This entry searches for the isotropic strain at which the width of the top valence band of ZnF2 (rutile) is 1.25 eV, allowing 0.01 eV. PBEsol calculations in the unnamed code supply the values. Runs are possible only at the following settings: -3, -2.4, -1.8, -1.2, -0.6 and 0 %.

First run: at 0 %, the value is 1.21 eV.

The starting point was the extreme setting, and the value it produced was too low. Because no setting lies further out, the remaining candidates are all on one side. Running -0.6 % gives 1.26 eV. The result is within the tolerance, so no further runs are needed. The search took two runs in total.